**Ti2Ta2NbC5 (R3m): finding the pressure that gives the wanted mean nearest-neighbour distance**

We want the mean nearest-neighbour distance of Ti2Ta2NbC5 (R3m) to be 2.189 Å, give or take 0.001 Å. The setting we change is the pressure. Each run is a PBEsol calculation in VASP. Pick from 0, 1.5, 3 and 4.5 GPa. Those are the only settings we can run.

At 4.5 GPa, the first run gives 2.178 Å. With the value too low, we look to what we know: pressure usually brings the atoms closer together. This points to 1.5 GPa, which gives 2.185 Å. The linear estimate from the last two runs is about −0.2 GPa. The nearest setting is 0 GPa. There we get 2.189 Å. That falls within the tolerance. We are done after three runs.

All the runs above are gathered in the next table. The order is the order in which they were run.

```
pressure (GPa)  mean nearest-neighbour distance (Å)
4.5                                           2.178
1.5                                           2.185
0                                             2.189
```